### Finding a crystal with a chosen shear modulus among crystals that contain silicon

Among 9 crystals that contain silicon, we want the one that reaches a shear modulus of 56.1 GPa, within 2.0 GPa. We compute the shear modulus with MACE-MPA-0 in MACE, one crystal after another.

We know the volume per atom of every candidate from earlier calculations. The table shows them.

| candidate | structure | volume per atom (Å³) |
|---|---|---|
| CoPtRuSi6 | Cmmm | 14.8 |
| NbMnSi2 | P2_1 | 14.4 |
| TiTa2SiC2 | P-3m1 | 12.7 |
| Ta2Si3C5 | R3m | 12.1 |
| MgSiAs2 | I-42d | 24.0 |
| TiMoSiC | P6_3mc | 12.8 |
| TiNiPdPtSi4 | Pm | 14.5 |
| Ni6IrRuSi8 | Pm | 12.7 |
| ZnCdSi2O6 | Cm | 10.0 |

We lean on a trend from earlier results. In crystals that contain silicon, the ones with a larger volume per atom mostly show a lower shear modulus, and that tells us where to look.

We start with MgSiAs2, and its shear modulus comes out at 25.2 GPa. Too low. We move to a smaller volume per atom and take CoPtRuSi6, whose volume per atom is 14.8 Å³. It gives 22.4 GPa. Here CoPtRuSi6 pulls us away from the target, contrary to what volume per atom suggests. So volume per atom is not all that matters, and we continue. Since we're below the target, we try ZnCdSi2O6, with its smaller volume per atom of 10.0 Å³. It gives 87.0 GPa. A straight line through the last two results puts the target at a volume per atom of about 12.3 Å³. Of the crystals left, Ta2Si3C5 comes nearest, at 12.1 Å³, and gives 55.0 GPa. That is the one we want, so we stop the search after four runs.